Target: an entropy at 298 K of 39.18 J/(K·mol of atoms) for Pt (fcc), within 0.70 J/(K·mol of atoms). I vary the share of Pt replaced by Ru and calculate with PBEsol, using VASP. I have no settings other than 0, 25, 50, 75 and 100 % to work with.

I start at 0 %. It gives 40.69 J/(K·mol of atoms). Since the first run sat at an extreme setting and gave too high a value, only one direction is left to search. The next run used 25 %. It gave 37.44 J/(K·mol of atoms). The results for 0 % and 25 % lie on either side of 39.18 J/(K·mol of atoms), and these two settings are neighbours. Both are outside the tolerance, so the search stops here. 0 % comes closest, with 40.69 J/(K·mol of atoms). A linear estimate gives 12 % for the target.